## Finding the biaxial strain in the (001) plane that gives Ag (C2/m) a chosen density

The task: find the biaxial strain in the (001) plane at which Ag (C2/m) has a density of 10.614 g/cm³, to within 0.010 g/cm³. We compute with EAM in LAMMPS 22 Jul 2025. Only -2.4, 0, +1.2 and +2.4 % are available as settings for the runs.

We begin with 0 %. The result is 10.472 g/cm³. The current result is too low. We use the fact that stretching a crystal usually lowers its density and choose −2.4 % as the next setting. This run gives 10.617 g/cm³. This matches the target 10.614 g/cm³ within the tolerance, so no further run is needed. The search uses two runs.